We ask which of 14 crystals of space group Cm has a bulk modulus of 119 GPa, within 5 GPa, and calculate the bulk modulus one candidate at a time with PBEsol in the unnamed code. Previous calculations supply the mean nearest-neighbour distance for each candidate, listed here.

```
candidate      mean nearest-neighbour distance (Å)
ZnCdHg4Se6                                    2.56
CaMg2ZnCd2O6                                  2.02
AlGa2In3As3P3                                 2.47
Al3SbAsP                                      2.44
Ga6PN5                                        1.79
In3SbAsP                                      2.61
Ga5InN6                                       1.96
GaBP2                                         2.06
WSnO5                                         1.92
Na2LiTaSe3S                                   2.48
Ga3SbAsP                                      2.42
AlGa2In3N6                                    1.97
In4SbP3                                       2.57
NaYSeS                                        2.79
```

The choice follows a trend in earlier results for crystals of space group Cm: a larger mean nearest-neighbour distance usually comes with a lower bulk modulus.

In3SbAsP comes first and gives 54 GPa. Too low. The next candidate, GaBP2, has a smaller mean nearest-neighbour distance (2.06 Å) and yields 119 GPa. With this result the search finds its crystal and stops after two runs.